Using LDA in VASP, calculate the minimum direct gap of 15 crystals of space group C2/m one by one until one comes to 4.6 eV within 0.2 eV. The crystal structures used here come from relaxations done with PBE. Before starting, the mean atomic mass of each crystal is available, as follows.

```
candidate   mean atomic mass (u)
Sr2ZrPbO6                   57.0
SnO2                        50.2
Si2Sn                       58.3
Ge6Te3Se2S                  84.0
Sc3AlIn2N6                  39.6
Al2O3                       20.4
Sr2TaInO6                   56.7
MgGeO3                      29.0
CdBiS2Br                    93.1
Sr2ZrSnO6                   48.1
Ga2O3                       37.5
Sc2CoIrO6                   43.7
Y6AlGaN8                    46.4
TaAlO4                      45.3
Ge3Sn2Te5                  109.3
```

Guide for the search: among crystals of space group C2/m, the mean atomic mass and the minimum direct gap have mostly moved in opposite directions in earlier results, a higher mean atomic mass going with a smaller minimum direct gap.

Began with CdBiS2Br and got 1.6 eV. That is below the target. Moved to a lower mean atomic mass with TaAlO4, at 45.3 u. Result: 4.3 eV. Linear estimate from the last two results: target near a mean atomic mass of 40.0 u. Closest remaining candidate is Sc3AlIn2N6 (39.6 u). Result: 1.7 eV. The result for Sc3AlIn2N6 moved away from the target, against the rule of thumb, so mean atomic mass is not all that counts. Carrying on. Going to a lower mean atomic mass because the value is too low: Al2O3, mean atomic mass 20.4 u, result 4.5 eV. This is the crystal sought (target 4.6 eV). Search stopped after four runs.